Screening crystals of space group P3m1 that contain sulfur by formation energy

The aim is to find, among 11 crystals of space group P3m1 that contain sulfur, a crystal whose formation energy comes to -0.52 eV/atom within 0.03 eV/atom. The formation energy of one candidate at a time is calculated with LDA in the unnamed code. For every candidate, the mean atomic mass is known in advance and is listed in the following table.

```
candidate      mean atomic mass (u)
TaMo2SnSe4S4                   78.0
Pt2Se3S                       109.9
NbMoSe2S2                      68.5
Ga2In2Se3S                     79.8
Zn5CdS6                        52.6
Cd6TeSe3S2                     91.9
Sn2TeSe2S                      92.5
Mg8Te2Se3S3                    48.9
Hg8Te2Se3S3                   137.1
Pt2Mo2TeSe4S3                  93.5
Mo4TeSe4S3                     77.0
```

For crystals of space group P3m1 that contain sulfur, earlier results show that the mean atomic mass and the formation energy mostly rise together, with a higher mean atomic mass usually meaning a higher formation energy. This pattern guided which candidates were tried.

For Zn5CdS6, the first crystal tried, the result is -0.85 eV/atom.

That result is too low, so the next candidate is a crystal with a higher mean atomic mass: TaMo2SnSe4S4, whose mean atomic mass is 78.0 u. It gives -0.68 eV/atom.

A linear estimate from the last two results suggests a mean atomic mass of about 101.9 u. Among the crystals not yet calculated, Pt2Se3S is the closest, at 109.9 u, and its result is -0.45 eV/atom.

A straight line through the last two results puts the target at a mean atomic mass of about 100.2 u. Of the candidates left, Pt2Mo2TeSe4S3 comes closest, with 93.5 u, and gives -0.37 eV/atom.

The result for Pt2Mo2TeSe4S3 moved away from the target, against the rule of thumb, which shows that the mean atomic mass is not all that matters. The search continues from here. Since the value lies above the target, the search moves to a lower mean atomic mass and takes Ga2In2Se3S (79.8 u), which yields -0.51 eV/atom.

That result matches the target of -0.52 eV/atom, so this crystal is the one that was sought.